Searching over strain along [010] under uniaxial stress for a target uniaxial stress in Al2O3 (C2/m)

For Al2O3 (C2/m), we look for the strain along [010] under uniaxial stress that gives a uniaxial stress of -2.6 GPa (within 0.6 GPa). Calculations with PET-OMat-S in UPET will tell us. The available settings are -1.6, -0.8, +0.8 and +1.6 %. No values in between can be computed here.

Run one, at +0.8 %, gives 2.7 GPa.

So far the value is too high. Since more stretching needs more tensile stress, the search moves to -0.8 %. That run gives -2.9 GPa. This is within the tolerance, and the search ends. In total we made two runs.